PBEsol calculations in the unnamed plane-wave code locate the isotropic strain that gives Rh (fcc) a volume per atom of 13.88 Å³, within 0.08 Å³. The available runs cover -3, -2.5, -2, -1.5, -1, -0.5, 0, +0.5, +1, +1.5, +2, +2.5 and +3 % and no settings in between.

At -1 %, the first run yields 13.12 Å³. The current result is too low, and a stretched lattice has more volume per atom. The search therefore tries -0.5 % next and obtains 13.32 Å³. A straight line through the last two runs reaches the target at about +0.90 %. The nearest available setting is +1 %, which gives 13.93 Å³. That result meets the tolerance, and the search ends after three runs.